Using PBE in VASP, we look for the pressure at which the mean nearest-neighbour distance of KLuS2 (R-3m) equals 2.8332 Å to within 0.0020 Å. Keep in mind that calculations are available only at 0, 0.5, 1 and 2 GPa, so the answer has to be one of these settings.

We start at 0 GPa and obtain 2.8387 Å.

So far the result is too high. Recall that pressure usually brings the atoms closer together. Following that, we try 0.5 GPa next and obtain 2.8301 Å.

Neither 0 GPa nor 0.5 GPa gives a result within the tolerance, although the target of 2.8332 Å lies between them and they are adjacent settings. The closest result is the one for 0.5 GPa, namely 2.8301 Å. A straight-line estimate between the two places the target at about 0.32 GPa.